Goal: find the strain along [001] under uniaxial stress at which the mean nearest-neighbour distance of Sn (diamond) is 2.8725 Å, give or take 0.0005 Å. The calculations are done with PBE in Quantum ESPRESSO. The available settings are -1.6, -0.8, 0, +0.8 and +1.6 %, and no others can be run.

Our first run is at 0 %, with a result of 2.8774 Å. So far the result is too high. The physics helps here: stretching a crystal usually moves its atoms apart. Following that, we go to -1.6 %, which gives 2.8727 Å. That lands within the tolerance, so we are done after two runs.